The aim was to find the biaxial strain in the (001) plane for which the density of Ca4SbPO (I4mm) equals 3.146 g/cm³ within 0.005 g/cm³. All runs used PBE in VASP 6.6.1. Calculations are available only at the following settings: -0.8, 0, +0.8 and +1.6 %.

The first run, at +0.8 %, gives 3.181 g/cm³.

It is known that stretching a crystal usually lowers its density. As the value so far was too high, the search moved to +1.6 %, where the result was 3.145 g/cm³.

With the target of 3.146 g/cm³ reproduced within the tolerance, the search is complete.